### Searching crystals that contain tantalum for a target elastic constant C44

The goal is an elastic constant C44 of 28.4 GPa, within 7.0 GPa, found among 10 crystals that contain tantalum. The elastic constant C44 of each candidate is calculated in turn with PET-OMat-S in UPET 0.3.1. Here is the formation energy of each candidate, from earlier calculations.

```
candidate           formation energy (eV/atom)
Ta6CN2 (P-31m)                         −0.8434
TaRh6W (P4/mmm)                        −0.4275
TaWCN (P-6)                            −0.3949
TaVFe2 (P4/mmm)                        −0.1401
TaAl5Si2C4 (P-3m1)                      0.0360
HfTaNb2N4 (P4mm)                       −1.1749
TaNb3N4 (P-6m2)                        −1.0816
ScTaV4 (F-43m)                          0.1104
TaNbNi6 (P4/mmm)                       −0.1731
TaSnPbC (P3m1)                          0.7056
```

In earlier results for crystals that contain tantalum, the elastic constant C44 was mostly lower where the formation energy was higher. This helps decide which candidate to try.

1. The search opens with ScTaV4, whose elastic constant C44 is 2.0 GPa.
2. That is too low, so next is a crystal with a lower formation energy. This is TaNbNi6, at −0.1731 eV/atom, and it gives 62.2 GPa.
3. Drawing a straight line through the last two results, the target should lie near a formation energy of −0.0139 eV/atom. The closest remaining candidate is TaAl5Si2C4 (0.0360 eV/atom), which gave 24.5 GPa.

Found it after three runs. The search ends.